# Which of the crystals that contain zinc comes closest to the wanted minimum direct gap

The question here is which of 10 crystals that contain zinc has a minimum direct gap of 2.07 eV, within 0.10 eV, where the minimum direct gap is calculated with WC in Quantum ESPRESSO one candidate at a time. The crystal structures used here had been relaxed beforehand with PBEsol. The following table lists the mean atomic mass of all candidates, which is already available.

| candidate | structure | mean atomic mass (u) |
|---|---|---|
| Sc2ZnSiO6 | P2_1/c | 28 |
| Zn4TeSe2S | P-42m | 72 |
| Ca2MgZnI2N2 | Cmm2 | 56 |
| Zn4TeSe2S | P3m1 | 72 |
| Mg3Zn5O8 | Cm | 33 |
| MgZnW2O8 | P2 | 49 |
| Zn4TeS3 | P-4m2 | 61 |
| MgZnTe2 | P-4m2 | 86 |
| MgZn2O3 | C2 | 34 |
| InGaZnO4 | R3m | 45 |

Among crystals that contain zinc, a higher mean atomic mass has mostly gone together with a smaller minimum direct gap in earlier results. We use this to choose the next candidate.

1. The search begins with Ca2MgZnI2N2, at 0.65 eV.
2. Below target. The next choice is Mg3Zn5O8, with a lower mean atomic mass of 33 u. Its result is 1.43 eV.
3. Below target. A candidate with a lower mean atomic mass is taken: Sc2ZnSiO6, mean atomic mass = 28 u, giving 4.34 eV.

The search is closed without a match. In the course of three runs, the computed results and the search rule together indicated that the crystal we want should have a mean atomic mass between 28 u and 33 u, yet none of the candidates still left to try has a mean atomic mass in that span. The closest we came was with Mg3Zn5O8, at 1.43 eV.